Task: find the pressure at which the volume per atom of HfO2 (P4_2/nmc) reaches 10.266 Å³, within 0.030 Å³. Calculations with PBEsol in VASP answer this. At 0, 4, 8 and 12 GPa a run is possible, and at no other setting.

The first run, at 0 GPa, gives 10.790 Å³. The value so far is too high. Since pressure lowers the volume per atom, the next setting is 4 GPa. It gives 10.590 Å³. The last two results, joined by a straight line, point to about 10.5 GPa. At 12 GPa, the closest setting, the value is 10.248 Å³. Here the search ends, since the result is within the tolerance.

The table gives every run, in order of execution.

\begin{tabular}{lr}
\hline
pressure (GPa) & volume per atom (Å³) \\
\hline
0 & 10.790 \\
4 & 10.590 \\
12 & 10.248 \\
\hline
\end{tabular}